Finding the pressure at which GeSe (rock salt) reaches a target change in volume per atom

We want the pressure at which GeSe (rock salt) has a change in volume per atom of -4.587 %, give or take 0.300 %. To find it we run PW91 calculations with VASP. We're limited here, because the only settings available for a run are 1.5, 3, 4.5 and 6 GPa.

Beginning at 6 GPa, the result is -8.131 %. An extreme setting was tried first, and its value is too low. The search therefore moves to the remaining side, starting with 4.5 GPa, which yields -6.396 %. The linear estimate from the last two runs is about 2.9 GPa. We take 3 GPa, as close as we can get, which gives -4.510 %. That is within the tolerance of the target, so the search stops here.